Setting the mean nearest-neighbour distance of ZrSnS4 (P2/m) by means of the pressure

This section determines the pressure at which ZrSnS4 (P2/m) has a mean nearest-neighbour distance of 2.5508 Å, to within 0.0006 Å, using PET-MAD-S 1.6+D3(BJ) calculations in UPET. I could run the calculations only at the following settings: 0, 0.5, 1, 1.5 and 2 GPa.

The first run, at 1 GPa, gave 2.5569 Å.

The last result was too high, and because pressure usually brings the atoms closer together, the following run used 2 GPa. It returned 2.5509 Å.

Since this value lies within the tolerance, no further runs were needed, and the search took two runs in total.